**Searching films that contain lithium for a crystal with the ionisation energy I need**

Here 10 films that contain lithium are screened for an ionisation energy of 6.6 eV, with a tolerance of 0.1 eV, by calculating one candidate after the other with LDA in GPAW.

The table below lists the band gap for each candidate, taken from earlier calculations.

```
candidate	crystal structure	film	band gap (eV)
LiZrSiP(100)	P4/nmm	3.5 Å	0.4
LiCl(110)	rock salt	12.6 Å	5.0
Li2LuCl5(100)	I4/m	4.0 Å	1.9
LiAgS(100)	Cmcm	6.8 Å	2.0
LiBSe2(11-20)	P3m1	3.5 Å	2.2
LiBeAs(001)	P4/nmm	12.1 Å	1.1
LiBr(001)	rock salt	16.2 Å	4.9
CsLiGeCl6(111)	–	11 Å, Li at the surface	1.7
Li2Bi2Se3S(100)	Imm2	8.4 Å	0.6
SrLiSb(010)	Pnma	7.1 Å	1.1
```

Since earlier results for films that contain lithium show that a larger band gap mostly comes with a higher ionisation energy, that relation is used to decide which candidate to try.

The first candidate is SrLiSb(010), and its ionisation energy comes out at 3.5 eV.

The value falls short, so the next choice is LiBr(001), whose band gap of 4.9 eV is larger. Its result is 6.7 eV.

This is the one we were after, which ends the search after two runs.